The task is to find the pressure at which NiCu (Cmmm) has a lattice parameter b of 4.0899 Å, to within 0.0050 Å, using calculations with PET-OMat-S in UPET 0.3.1. The set of possible settings is fixed: runs can be made at 0, 3, 6, 9 and 12 GPa, but not at any other value.

As a starting point we take 0 GPa, and the result is 4.1423 Å. Since the value is too high and pressure usually shortens the lattice parameters, there is no need to test settings on the other side. The next run, at 6 GPa, produces 4.0919 Å. This meets the target of 4.0899 Å within the tolerance, and the search is complete.